### Finding the biaxial strain in the (111) plane that gives TiC (rock salt) a chosen maximum zone-centre phonon frequency without LO shift

At which biaxial strain in the (111) plane does the maximum zone-centre phonon frequency without LO shift of TiC (rock salt) reach 532 cm⁻¹, within 1 cm⁻¹? Calculations with PBEsol in the unnamed code answer this. Calculations are available only at the following settings: 0, +1, +2 and +3 %.

The first run, at 0 %, gives 540 cm⁻¹. The first run used a setting at one end of the available range, and its value came out too high. Only the settings on one side of it therefore remain, and the next is +2 %, which gives 523 cm⁻¹. A straight line through the last two runs reaches the target at about +0.9 %. The nearest setting available is +1 %, which gives 533 cm⁻¹. That is within the tolerance, and the search stops here.